The target is a mean nearest-neighbour distance of 2.62 Å, within 0.03 Å, among 10 crystals of space group Fd-3m. Calculations with CHGNet 0.3.0 in the chgnet package were done for one candidate at a time. The mean atomic mass of each candidate is already known and is listed in the table below.

| candidate | mean atomic mass (u) |
|---|---|
| Ga3O4 | 39 |
| CsAlO2 | 48 |
| Si3N4 | 20 |
| CoNi | 59 |
| RbAlO2 | 36 |
| KAlO2 | 25 |
| La2Ti2O7 | 44 |
| SnS2 | 61 |
| Ir | 192 |
| Cu3O4 | 36 |

Earlier results for crystals of space group Fd-3m show that those with a higher mean atomic mass mostly have a larger mean nearest-neighbour distance, and this was used to guide the choice of candidates.

The first candidate is CsAlO2, and its mean nearest-neighbour distance comes out as 2.18 Å. Since the result is too low, I moved to SnS2, whose mean atomic mass is higher at 61 u, and this gives 2.60 Å. This is within the tolerance, so this crystal is the one that was being looked for.